Memo: density requirement and candidate selection among crystals that contain nitrogen

Question: which of 13 crystals that contain nitrogen has a density of 9.66 g/cm³, within 0.30 g/cm³? The density is calculated for one candidate at a time with SCAN+rVV10 in VASP.

Already available for all candidates is the mean atomic mass, shown below.

| candidate | structure | mean atomic mass (u) |
|---|---|---|
| Ti2N2O | I4/mmm | 27.95 |
| TiN | WC type | 30.94 |
| Al2GaInN4 | P3m1 | 36.82 |
| TiN | NiAs type | 30.94 |
| Y2CN2O2 | P-3m1 | 35.69 |
| HgCN2 | R-3m | 60.15 |
| Zr2N2O | I4/mmm | 45.29 |
| Sc3InN4 | P-43m | 38.21 |
| HfCdN2 | P3m1 | 79.73 |
| HfZnN2 | I4_1/amd | 67.97 |
| BN | P6_3/mmc | 12.41 |
| AlSiCN | P3m1 | 20.27 |
| CdHg2C3N6 | C2/m | 52.81 |

Earlier results for crystals that contain nitrogen show that those with a higher mean atomic mass mostly have a higher density. This guides the choice of candidates.

Starting with CdHg2C3N6 gives a density of 6.42 g/cm³.

Too low. Moving to a higher mean atomic mass, the next candidate is HfCdN2 (79.73 u), which gives 9.86 g/cm³.

Target of 9.66 g/cm³ met. This crystal is the one the search was after.